Question: which share of Cu replaced by Ag gives ScHfCu2 (P4/mmm) a mean nearest-neighbour distance of 2.936 Å, to within 0.007 Å? Runs with CP2K at the rev-vdW-DF2 level settle it. The possible settings are 0, 25, 75 and 100 %, and no others.

The first run, at 75 %, gives 2.868 Å.

The value is too low. With only one point, the direction is unclear, so we try 25 %, which gives 2.809 Å.

That moved away from the target. Going the other way, to 100 %, gives 2.939 Å.

This lies close enough to the target of 2.936 Å, and the search is complete after three runs.